## A target maximum zone-centre phonon frequency without LO shift among crystals of space group Pmmm that contain platinum

Using UPET 0.3.1 at the PET-OMat-S level, we looked for a crystal among 13 crystals of space group Pmmm that contain platinum whose maximum zone-centre phonon frequency without LO shift is 247.47 cm⁻¹, within 5.00 cm⁻¹, one calculation at a time.

The table lists the known mean atomic mass of every candidate.

| candidate | mean atomic mass (u) |
|---|---|
| MnNi2Pt | 91.9 |
| AlCoNiPt | 84.9 |
| NiPtW2 | 155.4 |
| AlCo2Pt | 85.0 |
| AlAgPtRh | 108.2 |
| AlFePtRh | 95.2 |
| MnNiPdPt | 103.8 |
| TiAlCoPt | 82.2 |
| Ni3Pt3Si2 | 102.2 |
| Mn6CoPt5 | 113.7 |
| Fe2CoPt | 91.4 |
| Mn6CuPt5 | 114.0 |
| CoPdPtW | 136.1 |

Among earlier results for crystals of space group Pmmm that contain platinum, those with a higher mean atomic mass mostly have a lower maximum zone-centre phonon frequency without LO shift, which guides the choice here. For AlCoNiPt, the first candidate, the maximum zone-centre phonon frequency without LO shift is 305.53 cm⁻¹. Too high. A higher mean atomic mass should help, so Mn6CoPt5 (113.7 u) comes next, giving 272.66 cm⁻¹. The last two results, taken on a straight line, point to a mean atomic mass near 135.8 u. Next is CoPdPtW, closest at 136.1 u. It gives 202.78 cm⁻¹. A linear estimate from the last two points suggests a mean atomic mass near 121.8 u. The closest remaining candidate is Mn6CuPt5, at 114.0 u, giving 249.12 cm⁻¹. This is the crystal sought, so the search ends here.